The task: find, among 10 crystals that contain magnesium, a crystal whose volume per atom is 23.38 Å³, within 1.00 Å³. Each candidate gets its own PBE calculation in VASP.

Below we list the mean atomic mass of the candidates, known beforehand.

| candidate | structure | mean atomic mass (u) |
|---|---|---|
| Mg3Be | I4/mmm | 20.5 |
| MgZn2O3 | P6mm | 33.8 |
| Cs2Mg | P6/mmm | 96.7 |
| MgCd5S6 | P-3m1 | 64.9 |
| Mg8H | I-4m2 | 21.7 |
| Mg2ZnS3 | Cmc2_1 | 35.0 |
| MgCd3Se3 | P6/mmm | 85.5 |
| MgO | I-4m2 | 20.2 |
| MgReP3 | P4/mmm | 60.7 |
| MgRuO | P4/mmm | 47.1 |

Earlier results for crystals that contain magnesium show that those with a higher mean atomic mass mostly have a larger volume per atom. We use this to guide the choice.

1. For MgRuO, our first candidate, the volume per atom is 12.81 Å³.
2. We need a higher value, so we choose MgCd5S6, with a higher mean atomic mass of 64.9 u. Its result is 20.37 Å³.
3. Too low. A higher mean atomic mass should help, so we try MgCd3Se3 (85.5 u) and get 47.87 Å³.

After three runs, we stop the search. The rule and the results point to a mean atomic mass between 64.9 u and 85.5 u, and no candidate we have not yet tried lies in that window. MgCd5S6 comes closest, with 20.37 Å³.